The Fermi velocity of crystals of two elements: locating a target value

Calculations with LDA+SOC in VASP 6.6.1 are used to search 8 crystals of two elements for one with a Fermi velocity of 11.0 ×10⁵ m/s, within 0.3 ×10⁵ m/s. Only one candidate is calculated at a time. The geometries were taken from an earlier relaxation carried out with PBEsol.

The following table gives the known mean atomic mass of every candidate.

| candidate | mean atomic mass (u) |
|---|---|
| CuW (CsCl type) | 123.69 |
| AuW (CsCl type) | 190.41 |
| NaBi (P4/mmm) | 115.98 |
| NaSn (P4/mmm) | 70.85 |
| IrW (CsCl type) | 188.03 |
| NaSb (P4/mmm) | 72.38 |
| NaP (P4/mmm) | 26.98 |
| AgW (CsCl type) | 145.86 |

Among crystals of two elements, a higher mean atomic mass has mostly been found to go with a lower Fermi velocity. The choice of candidates is guided accordingly.

AgW is calculated first. The result is 3.5 ×10⁵ m/s.

As the result is too low, NaP is taken next, its mean atomic mass of 26.98 u being lower. The calculation gives 10.9 ×10⁵ m/s.

This result is within the tolerance of the target, so the search among the crystals is complete.